Using PBE in Quantum ESPRESSO 7.5, we went through 8 crystals of space group I4/mmm that contain nitrogen one candidate at a time, looking for one with a density of states near the Fermi level of 0.319 states/eV per atom, within 0.008 states/eV per atom.

The mean nearest-neighbour distance of each candidate is known from earlier calculations and is listed below.

```
candidate,mean nearest-neighbour distance (Å)
ZrHf4N5,2.2645
Zr2NbN3,2.2356
SrN2,1.6751
ZrTi2N3,2.1020
ZrHf3N4,2.2642
Nb2VCN2,2.1065
Ti3NbN4,2.1301
ZrTi4N5,2.1005
```

Among crystals of space group I4/mmm that contain nitrogen, a larger mean nearest-neighbour distance has mostly gone together with a lower density of states near the Fermi level in earlier results. This trend guides which candidate we try next.

The first candidate is ZrTi2N3, with a density of states near the Fermi level of 0.397 states/eV per atom. Since the value is too high, the next candidate should have a larger mean nearest-neighbour distance. We chose ZrHf4N5, with 2.2645 Å, and found 0.317 states/eV per atom. That result lies within the tolerance, which makes this crystal the one sought. The search took two runs in total.